**Which of the crystals that contain cadmium has the wanted bulk modulus?**

This example searches among 10 crystals that contain cadmium. The goal is a bulk modulus of 37 GPa, within 2 GPa. Each run calculates one candidate with r2SCAN+D4 in VASP.

Start with what is known. Earlier calculations give the following mean nearest-neighbour distances for the candidates.

```
candidate      structure  mean nearest-neighbour distance (Å)
CdTe         zinc blende                                 2.83
CdS            rock salt                                 2.72
CdHg3Te3S           Pmm2                                 2.70
CdH2O2             P-3m1                                 1.24
CsCdSb            P4/nmm                                 3.25
Cd2SeS            P4/mmm                                 2.78
KCdSb             P4/nmm                                 3.17
Mg3CdTe3S           Pmm2                                 2.63
MgCdHg2Te3S           Pm                                 2.66
CdSe         zinc blende                                 2.65
```

What do earlier results tell us? For crystals that contain cadmium, the bulk modulus is mostly lower when the mean nearest-neighbour distance is larger. We pick candidates with this in mind.

The first candidate is CdSe. Its bulk modulus comes out as 54 GPa.

The value is above the target. The next candidate should have a larger mean nearest-neighbour distance. We take KCdSb, whose mean nearest-neighbour distance is 3.17 Å. The result is 27 GPa.

By a linear estimate, the target needs a mean nearest-neighbour distance of about 2.98 Å. The nearest crystal left is CdTe, with 2.83 Å. Its value is 42 GPa.

Summary of the search. Lower bound on the mean nearest-neighbour distance: 2.83 Å. Upper bound: 3.17 Å. Both bounds follow from the results so far and the search rule. Untried candidates in this range: none. Closest result: CdTe, with 42 GPa.